Choice of a crystal with a prescribed minimum direct gap from crystals of space group I-4m2

To find which of 14 crystals of space group I-4m2 has a minimum direct gap of 1.301 eV within 0.100 eV, I calculated the candidates one by one using VASP 6.6.1 at the PBE level. I list below the formation energy of the candidates, as known from earlier calculations.

| candidate | formation energy (eV/atom) |
|---|---|
| Al5Sb3As2 | -0.27 |
| Y2ScInN4 | -1.22 |
| ZrSi2GeO8 | -2.44 |
| MgCd2S3 | -0.89 |
| Zr2SiGeO8 | -2.84 |
| YAlGa2N4 | -0.55 |
| LaTi2TaO8 | -2.99 |
| Y2GeTe4 | -0.96 |
| Al3As2P | -0.53 |
| Mg4CdSe5 | -1.13 |
| Al3Ga2As5 | -0.43 |
| ZrHfTiSiO8 | -3.18 |
| MgCd4TeS4 | -0.73 |
| YTi2TaO8 | -3.04 |

Earlier results show a tendency among crystals of space group I-4m2: a higher formation energy mostly goes with a smaller minimum direct gap. This served as a guide for the choice.

A first calculation for Al3Ga2As5 gave 0.992 eV.

With the result too low, a lower formation energy was called for, and MgCd4TeS4 (-0.73 eV/atom) came next, giving 0.692 eV.

The result for MgCd4TeS4 moved away from the target, against the rule of thumb, so the formation energy is not all that counts. As the result was below the target, the next candidate needed a lower formation energy. Y2ScInN4, with -1.22 eV/atom, gave 0.835 eV.

A straight line through the last two results put the target at a formation energy of about -2.82 eV/atom. Of the remaining candidates, Zr2SiGeO8 came nearest (-2.84 eV/atom) and gave 4.709 eV.

With the result too high, a higher formation energy was called for, and ZrSi2GeO8 (-2.44 eV/atom) came next, giving 1.264 eV.

The calculation for ZrSi2GeO8 gave 1.264 eV, which meets the target of 1.301 eV.